# Which pressure sets the density of SiSn (I-4m2) to a given value

The aim is the pressure at which SiSn (I-4m2) has a density of 5.797 g/cm³ (tolerance 0.020 g/cm³). Runs were done with PBE in the unnamed code. The setting can only take the values 0, 1.5, 3 and 6 GPa.

The initial calculation at 0 GPa gives 5.549 g/cm³. The last value is too low, and pressure raises the density. The next setting is therefore 1.5 GPa, with a result of 5.674 g/cm³. The last two runs, joined by a straight line, reach the target at roughly 3.0 GPa. At 3 GPa, the nearest possible setting, the result is 5.788 g/cm³. So 3 GPa is the answer, giving 5.788 g/cm³ against a target of 5.797 g/cm³, after three runs.

The full list of runs, in order of execution:

```
pressure (GPa)	density (g/cm³)
0	5.549
1.5	5.674
3	5.788
```